Screening crystals of space group P3m1 that contain germanium for a target maximum zone-centre phonon frequency without LO shift

Using SevenNet-l3i5 in SevenNet, candidates from 16 crystals of space group P3m1 that contain germanium are calculated one after another until one has a maximum zone-centre phonon frequency without LO shift of 384 cm⁻¹, within 30 cm⁻¹.

Candidates and their volume per atom, known from earlier calculations:

```
candidate,volume per atom (Å³)
Si7Ge4PbC4,16.7
RbAgGeF6,17.1
Nb2GeC,17.1
RbNaGeF6,17.0
TiGeC2,12.8
TaGeSnC,19.4
GeSn2C5,12.8
Ge3Sn,26.5
TaGe3Sn4,29.6
Si3Ge3Sn2,25.1
HfGe3Sn4,29.9
NiPt4Ge5,17.4
Si5GeC6,10.8
NbGeC2,13.4
Ge7Sn,25.1
Co2Ni2SiGe,11.2
```

Earlier results for crystals of space group P3m1 that contain germanium show that those with a larger volume per atom mostly have a lower maximum zone-centre phonon frequency without LO shift. This guides the choice here. The search starts with NbGeC2, which gives 700 cm⁻¹. The result exceeds the target, so the search moves to a larger volume per atom: TaGeSnC (19.4 Å³) yields 582 cm⁻¹. A linear estimate gives a volume per atom of about 29.5 Å³. The closest remaining candidate is TaGe3Sn4, at 29.6 Å³, with 225 cm⁻¹. To bring the value up, Ge3Sn follows, whose volume per atom of 26.5 Å³ is smaller. Result: 219 cm⁻¹. Against the rule of thumb, Ge3Sn moved the result away from the target, so volume per atom alone does not decide. The search continues. To bring the value up, Si3Ge3Sn2 follows, whose volume per atom of 25.1 Å³ is smaller. Result: 391 cm⁻¹. With this result the search is complete: this crystal meets 384 cm⁻¹.